Finding a target band gap among crystals that contain scandium

Among 11 crystals that contain scandium, we look for one that reaches a band gap of 1.3 eV, within 0.2 eV, calculating each candidate with r2SCAN in VASP. Before these calculations, the crystal structures were relaxed with PBEsol. The following table shows the mean atomic mass, known in advance for every candidate.

<table>
<tr><th>candidate</th><th>structure</th><th>mean atomic mass (u)</th></tr>
<tr><td>Sc3Si6N11</td><td>P4bm</td><td>22.87</td></tr>
<tr><td>Sc3GaO6</td><td>R3</td><td>30.06</td></tr>
<tr><td>Sc2AlAs3</td><td>P-6m2</td><td>56.94</td></tr>
<tr><td>ScGaO3</td><td>cubic perovskite</td><td>32.54</td></tr>
<tr><td>ScAlSb2O6</td><td>C2/m</td><td>41.15</td></tr>
<tr><td>ScBAsP</td><td>R3m</td><td>40.42</td></tr>
<tr><td>Sc2GaN3</td><td>P-3m1</td><td>33.61</td></tr>
<tr><td>ScTaO4</td><td>Cmc2_1</td><td>48.32</td></tr>
<tr><td>La4LuSc3Si4</td><td>C2/m</td><td>81.48</td></tr>
<tr><td>La2ScFeO6</td><td>R-3</td><td>47.46</td></tr>
<tr><td>ScPb2BiS6</td><td>Fm-3m</td><td>86.07</td></tr>
</table>

Among crystals that contain scandium, a higher mean atomic mass mostly goes with a smaller band gap, as earlier results show. The search uses this to choose its candidates. Starting with Sc3Si6N11, we find a band gap of 2.8 eV. A higher mean atomic mass should bring the value down, so we try ScBAsP (40.42 u) and find 0.5 eV. Joining the last two results by a straight line, we expect the target at a mean atomic mass of about 34.32 u. Sc2GaN3, at 33.61 u, lies nearest and gives 1.2 eV. This crystal is therefore the one the search looks for.